Suppose we need the density of Ge3SnS4 (C2/m) to be 4.55 g/cm³, to within 0.01 g/cm³. At which biaxial strain in the (001) plane does that happen? Calculations with PET-OMat-S in UPET can tell us. Before you choose, check which settings are available. The calculations exist only for -3, -2, -1 and 0 %.

Our first try is at 0 %, and it gives 4.48 g/cm³.

So far the value is too low. Since stretching a crystal usually lowers its density, the next setting should lie on the side this points to, so we try −2 %. It gives 4.61 g/cm³.

Next, we draw a straight line through the last two points. It meets the target near −1.1 %, so we run at −1 %, the closest setting, and get 4.55 g/cm³.

That is within the tolerance of the target, so the search is finished.